For Sc2GaInO6 (Cm), we look for the strain along [010] under uniaxial stress that gives a mean nearest-neighbour distance of 2.007 Å, accepting a deviation of 0.001 Å. The runs are done with MACE at the MACE-MPA-0 level. The runs can only be carried out at the following settings: -1.5, -0.75, 0, +0.75 and +1.5 %.

Run 1 is made at 0 %. Result: 2.002 Å. This is too low, and one point alone does not tell us which way to move. The second run, at +0.75 %, gives 2.000 Å. Drawing a straight line through the last two results, we expect the target near -1.88 %. The closest setting we can use is -1.5 %. It gives 2.012 Å. From a linear estimate through the two most recent runs, the target should lie at about -0.56 %. The next run is at -0.75 %, the nearest available setting, and gives 2.007 Å. The target is reached within the tolerance after four runs, and the search is complete.